**The density of Ta2AsP (Imm2) as a function of biaxial strain in the (001) plane: work so far**

The question for Ta2AsP (Imm2) is at which biaxial strain in the (001) plane its density reaches 11.53 g/cm³, within 0.01 g/cm³. We answer it with PBE calculations in VASP 6.6.1. The setup allows runs at -0.5, 0, +0.5 and +1 % only, and nothing in between.

The first run, at 0 %, gives 11.59 g/cm³.

Our current value was too high. Physics helps here: stretching a crystal usually lowers its density. That fixes the side of the next setting, +0.5 %, and the run there gave 11.53 g/cm³.

This result is inside the tolerance, so the search is complete.